Problem: find the biaxial strain in the (111) plane for which the calculated maximum zone-centre phonon frequency without LO shift of Ni3Ge (Cu3Au type) lies within 4 cm⁻¹ of 311 cm⁻¹. Method: PBEsol, in VASP 6.6.1. Only the following settings are available for runs: -4.5, -3, -1.5 and 0 %.

We begin at 0 % and obtain 297 cm⁻¹. An initial calculation at the limit of the range gave a value below the target. Only settings in one direction are therefore left, and -1.5 % follows with 319 cm⁻¹. No setting meets the target of 311 cm⁻¹. Its value lies between the results for the neighbouring settings -1.5 % and 0 %, but both miss the tolerance. The nearer one is -1.5 %, which gives 319 cm⁻¹. Interpolating linearly between them, the target would be reached at about -1.0 %.